## How to find the pressure that gives SrNiTeO (Cmcm) a wanted volume per atom

We want to find the pressure at which SrNiTeO (Cmcm) has a volume per atom of 18.7 Å³, allowing 0.1 Å³ either way. Each run is a calculation with PBEsol in the unnamed code. Runs are available at 0, 2, 4 and 6 GPa and at no other settings.

Starting at 0 GPa, the calculation returns 20.6 Å³.

Our current value is too high. Because pressure lowers the volume per atom, the next run uses 2 GPa, and the result is 19.8 Å³.

From a linear estimate through the last two runs we get about 4.8 GPa, so we run at the nearest available setting, 4 GPa. It gives 19.2 Å³.

A straight line through the last two runs reaches the target at about 5.7 GPa. The nearest available setting is 6 GPa, which gives 18.7 Å³.

That is within the tolerance, and no further runs are needed.